# Which pressure gives Nb (bcc) the wanted density of states near the Fermi level

The target is a density of states near the Fermi level of 1.48 states/eV per atom for Nb (bcc), within 0.01 states/eV per atom, and the setting to find is the pressure. The runs used PBEsol in the unnamed plane-wave code. Settings other than 0, 3, 6 and 12 GPa cannot be run.

The first run, at 0 GPa, gives 1.50 states/eV per atom. With the first run at the limit of the range giving a value that was too high, every remaining setting lies on one side of it. Next in line was 6 GPa, which gave 1.45 states/eV per atom. From a straight line through the last two points, the target falls at about 2.4 GPa. At 3 GPa, the nearest setting, the result is 1.47 states/eV per atom. This meets the target of 1.48 states/eV per atom within the tolerance, and the search stops after three runs.

All runs described above are listed below in the order they were made.

| pressure (GPa) | DOS within 0.2 eV of the Fermi level (states/eV per atom) |
|---|---|
| 0 | 1.50 |
| 6 | 1.45 |
| 3 | 1.47 |